## Which share of Al replaced by Ge gives Al6Ni3PtRu2 (P4/mmm) the distance to the site's neighbours we want

So for Al6Ni3PtRu2 (P4/mmm), we're looking for the share of Al replaced by Ge where the distance to the site's neighbours comes out at 2.7338 Å, within 0.0020 Å. The runs are r2SCAN, done in the unnamed code. We can't pick any setting we like. We can run at 0, 4.17, 8.33 and 16.67 %, and only there.

Start with 16.67 %. It comes out at 2.8026 Å.

Too high at the extreme setting. So we can drop that end and look only the other way. 8.33 % is next. The result is 2.7515 Å.

Put a straight line through those two points. The target sits at roughly 5.4 %. We run 4.17 %, the nearest setting, and get 2.7403 Å.

A linear estimate from the last two runs says about 1.8 %. Closest available is 0 %. It gives 2.7300 Å.

We cannot meet the target of 2.7338 Å with any setting. The two neighbours 0 % and 4.17 % bracket it. Each one misses. The closer one is 0 %, at 2.7300 Å. Straight-line interpolation gives about 1.5 %.